Finding the biaxial strain in the (0001) plane that gives ZrCo6Ge6 (P6/mmm) the wanted density

Goal: find the biaxial strain in the (0001) plane that brings the density of ZrCo6Ge6 (P6/mmm) to 8.226 g/cm³ within 0.020 g/cm³, using PBE calculations in the unnamed code. The settings open to me are 0, +1, +2 and +3 %. Nothing in between can be run.

Starting point: 0 %, with a result of 8.465 g/cm³. The value so far is too high. Since stretching a crystal usually lowers its density, I moved to +2 %, which gave 8.223 g/cm³. That is close enough. The answer is +2 %, with 8.223 g/cm³, found in two runs. For exactly 8.226 g/cm³, interpolation between the runs gives roughly +1.98 %.